Dependence of the volume per atom of W2MoSi6 (C222) on share of Si replaced by Ge

This search addresses the share of Si replaced by Ge at which W2MoSi6 (C222) attains a volume per atom of 13.744 Å³ (tolerance 0.050 Å³), using UPET 0.3.1 at the PET-MAD-S 1.6+D3(BJ) level. Only the settings 0, 33.3, 50, 83.3 and 100 % were accessible to the calculations.

The search is started at 83.3 %, where 14.410 Å³ is obtained. As this value lies above the target and the direction of change is not yet known, a second run is performed at 100 %, giving 14.674 Å³.

Since the previous step increased the deviation, a run on the opposite side, at 50 %, is performed and gives 13.850 Å³. Proceeding further in the same direction, a calculation at 33.3 % is performed and gives 13.580 Å³. No setting meets the tolerance. The neighbouring settings 33.3 % and 50 % give results either side of the target of 13.744 Å³, but neither lies close enough. The nearer is 50 %, with 13.850 Å³, and a straight line between the two results reaches 13.744 Å³ at about 43 %.